Question: which pressure brings the density of ZrC (rock salt) to 7.048 g/cm³, within 0.020 g/cm³? Method: PBEsol in VASP. Only 0, 4, 8, 12 and 16 GPa can be used as settings.

The first run, at 16 GPa, gives 7.142 g/cm³.
The last result was too high. The choice of the next setting follows from the fact that pressure raises the density. That setting is 8 GPa. It yields 6.943 g/cm³.
The next setting comes from a straight line through the last two runs, which gives about 12.2 GPa. The nearest available choice is 12 GPa. The run there gives 7.044 g/cm³.
The search ends here, after three runs. The result is within the tolerance.